I look for the pressure at which the minimum direct gap of AlGaInN3 (Cmc2_1) comes to 1.592 eV, within 0.010 eV, using PBE in GPAW with local orbitals. The geometries used here had been relaxed with PBEsol in advance. Runs were possible only at 0, 2.5, 5 and 10 GPa, so the answer is limited to these settings.

I start at 0 GPa, which gives 1.454 eV. The first run uses the setting at one end of the range and gives a value that is too low. Only settings on one side remain, so 2.5 GPa comes next. It gives 1.522 eV. Drawing a straight line through the last two results, I expect the target at about 5.1 GPa. At 5 GPa, the nearest setting, I get 1.586 eV. The run at 5 GPa gives 1.586 eV and meets the target of 1.592 eV, after three runs in all.